The aim is to find the biaxial strain in the (10-10) plane at which LuOs3B2 (P6/mmm) has a strain normal to the plane of -0.8 %, to within 0.2 %. Runs are made with PBE in CP2K. The calculations are limited to -1.6, -0.8, +0.8 and +1.6 %, and no other settings are possible.

We start at -1.6 % and obtain 1.6 %.

The value so far is too high. Since a crystal that is stretched in a plane usually gets thinner across it, the next setting should lie on the side that corrects this, so the next run uses +0.8 %. It gives -0.7 %.

With this, the target -0.8 % is met within the tolerance. The search is complete.